**Picking a crystal by its density from crystals that contain lithium**

Which of 15 crystals that contain lithium has a density of 14.3 g/cm³, within 0.2 g/cm³? I calculate the density with WC in SIESTA, one candidate at a time. The following table gives the known mean atomic mass of every candidate.

```
candidate      structure  mean atomic mass (u)
LiCu7O4             P2/m                    43
Li2CrSe2           P-4m2                    45
Li2P2C            I4/mmm                    18
NaLiCu2Se2          P4mm                    52
Rb2LiLuCl6          R-3m                    57
Li2HfCoP2          P-4m2                    52
CaLiGa             P-6m2                    39
LiNb2HO6              R3                    29
KLiTe             P4/nmm                    58
Li2Se       antifluorite                    31
LiPd             WC type                    57
Li2Mg2CS            P4mm                    18
LiTlSnSb2          P-4m2                   115
LiGePO4              I-4                    25
LiTa2Au             Pmmm                   141
```

Earlier results for crystals that contain lithium show that those with a higher mean atomic mass mostly have a higher density. I use this to choose the next candidate. My first calculation is for Li2Mg2CS, which gives 1.8 g/cm³. I need a higher value, so I go to a crystal with a higher mean atomic mass. For LiTa2Au, with 141 u, I get 14.4 g/cm³. This is the crystal I was after, which ends the search.